# Reaching a wanted mean nearest-neighbour distance in SiC (P6_3mc): a scan of the biaxial strain in the (0001) plane

For SiC (P6_3mc), the biaxial strain in the (0001) plane is varied until the mean nearest-neighbour distance reaches 1.815 Å within 0.003 Å, with each run calculated by LDA in Quantum ESPRESSO 7.5. The choice is limited to -4.5, -3, -1.5 and 0 %, because runs were possible only at these settings.

A first run at 0 % results in 1.872 Å. Up to this point the value was too high. It is known that stretching a crystal usually moves its atoms apart, so the search moved to -3 % and obtained 1.832 Å. A linear estimate from the last two runs puts the target at about -4.3 %, so the next run is at -4.5 %, the nearest setting available. It gives 1.813 Å. The run at -4.5 % gives 1.813 Å, which meets the target of 1.815 Å. In total, three runs were needed.